This section searches for the biaxial strain in the (11-20) plane that gives Li7NbO6 (R3) a volume per atom of 9.83 Å³, with a tolerance of 0.02 Å³. All runs use MACE-MPA-0, as implemented in MACE. The available settings are limited to -1, 0, +1 and +2 %.

A first calculation at 0 % gives 9.59 Å³. The value so far is too low. Since stretching a crystal usually gives it more volume, the next setting is +2 %, which gives 9.82 Å³. This meets the target of 9.83 Å³ within the tolerance, and no further runs are needed.